### Locating the biaxial strain in the (0001) plane at which GaBSbP (P3m1) attains a required volume per atom

The aim here is to find the biaxial strain in the (0001) plane for which GaBSbP (P3m1) has a volume per atom of 20.484 Å³, to within 0.080 Å³. Calculations were carried out with Quantum ESPRESSO at the PBEsol level. Runs are available at 0, +1.5, +3 and +4.5 % and at no other settings.

Starting at 0 %, we obtain 18.931 Å³.

Given that stretching a crystal usually gives it more volume, and that the value found so far is too low, the search continues at +1.5 %. The result there is 19.441 Å³.

The last two values, joined by a straight line, point to about +4.6 %. Since +4.5 % is the closest available setting, it was used next and gives 20.499 Å³.

As this falls within the tolerance, the search stops, having taken three runs in total.